Let's find which of 9 crystals of space group Imm2 reaches a mean nearest-neighbour distance of 2.1783 Å, within 0.0300 Å. The mean nearest-neighbour distance of each candidate comes from PBEsol in VASP 6.6.1, one at a time.

For each candidate the mean atomic mass is already available, as listed below.

```json
[
  {"candidate": "Si2GeSn3N8", "mean atomic mass (u)": 43},
  {"candidate": "MgSiO3", "mean atomic mass (u)": 20},
  {"candidate": "Ta3VWC5", "mean atomic mass (u)": 84},
  {"candidate": "Mg2Zn3Te5", "mean atomic mass (u)": 88},
  {"candidate": "Mg2Hg3O5", "mean atomic mass (u)": 73},
  {"candidate": "Al2BSbAs2", "mean atomic mass (u)": 56},
  {"candidate": "Cd2Hg3Te3Se2", "mean atomic mass (u)": 137},
  {"candidate": "LaSmCu2Rh2", "mean atomic mass (u)": 104},
  {"candidate": "PtReTe2S2", "mean atomic mass (u)": 117}
]
```

Earlier results for crystals of space group Imm2 show that those with a higher mean atomic mass mostly have a larger mean nearest-neighbour distance. That gives us a way to choose the next candidate.

First we calculate Cd2Hg3Te3Se2. The result is 2.7260 Å.

Too high. We go to a lower mean atomic mass and take Mg2Hg3O5, whose mean atomic mass is 73 u. That gives 2.0500 Å.

A straight line through the last two results puts the target at a mean atomic mass of about 85 u. Of the crystals left, Ta3VWC5 comes nearest with 84 u, and it gives 2.1671 Å.

This result falls within the tolerance, which makes this crystal the one being looked for.